Selecting from crystals of space group P-6 by bulk modulus

Which of 11 crystals of space group P-6 has a bulk modulus of 249 GPa, within 4 GPa? The bulk modulus is calculated with PET-OMat-S in UPET 0.3.1, one candidate at a time.

Each candidate's volume per atom is known from earlier calculations and appears in the following table.

\begin{tabular}{lr}
\hline
candidate & volume per atom (Å³) \\
\hline
TiTa2N3 & 11.21 \\
Ta2VN3 & 10.84 \\
Ta2MoN3 & 11.31 \\
Ta2CrN3 & 10.69 \\
Mg5Co9As7 & 14.14 \\
HfVN2 & 11.00 \\
Ta2VC3 & 11.33 \\
Pt6SiGe2 & 15.58 \\
NbVC2 & 11.12 \\
Ni3Ir3Si2Ge & 12.76 \\
Hf3Co3Si2Ge & 14.71 \\
\hline
\end{tabular}

The choice rests on earlier results for crystals of space group P-6, in which a larger volume per atom mostly comes with a lower bulk modulus. Calculated first, Ta2MoN3 gives a bulk modulus of 306 GPa. Too high, so the search moves to a larger volume per atom. Ni3Ir3Si2Ge, at 12.76 Å³, gives 220 GPa. The value falls short, so the next candidate has a smaller volume per atom: Ta2VC3 (11.33 Å³), giving 247 GPa. That meets the target: Ta2VC3, with 247 GPa, found in three runs.